**Search over strain along [0001] under uniaxial stress for a chosen volume per atom of CoPd (P3m1)**

This search sought the strain along [0001] under uniaxial stress giving CoPd (P3m1) a volume per atom of 13.41 Å³, within 0.01 Å³. All runs used PET-OMat-S with UPET. Runs were possible only at -2.4, -1.2, 0, +1.2 and +2.4 %.

The first run, at +2.4 %, gave 13.48 Å³. The value so far was too high. Since stretching a crystal usually gives it more volume, the next run used 0 %, which gave 13.32 Å³.

A straight line through the two latest runs gave about +1.3 % for the target, so the next run was at +1.2 %, the closest available. It gave 13.40 Å³. This was within the tolerance, and the search for 13.41 Å³ ended after three runs.

The runs were carried out in the following order.

```
strain (%)  volume per atom (Å³)
2.4                        13.48
0                          13.32
1.2                        13.40
```